Searching among crystals that contain tantalum for a prescribed density of states near the Fermi level

To identify which of 13 crystals that contain tantalum reaches a density of states near the Fermi level of 0.353 states/eV per atom within 0.040 states/eV per atom, the density of states near the Fermi level is calculated candidate by candidate with PBE as implemented in VASP. The following table lists the candidates together with their volume per atom, taken from earlier calculations.

```
candidate	structure	volume per atom (Å³)
TaMo3	Cu3Au type	16.73
Ta3CN2	Amm2	11.79
HfTa3P2C2	P3m1	14.21
CaLaTa2O6	Fm-3m	13.29
Ta3MoSi4	Pm	15.21
TaW2	I4/mmm	16.74
ScTaC2	P6_3/mmc	11.77
TaW	P4/mmm	17.35
TaCu2Ru	P4/mmm	13.97
TaV2MoO6	R3	10.62
TaWB2	R-3m	11.62
TaCoW	P3m1	15.32
Ta3B2	P4/mbm	12.72
```

Earlier results indicate that, within crystals that contain tantalum, the density of states near the Fermi level mostly rises with the volume per atom: those with a larger volume per atom have a higher density of states near the Fermi level. The search was directed on this basis.

Calculation of HfTa3P2C2 as the first candidate yields 0.657 states/eV per atom.

The value is too high, and Ta3B2, having a smaller volume per atom of 12.72 Å³, is therefore examined. It gives 0.280 states/eV per atom.

Linear estimation based on the previous two results points to a volume per atom of about 13.01 Å³. Accordingly, CaLaTa2O6, with 13.29 Å³, is calculated next, giving 0.346 states/eV per atom.

This crystal meets the target within the tolerance and is thus the one being looked for.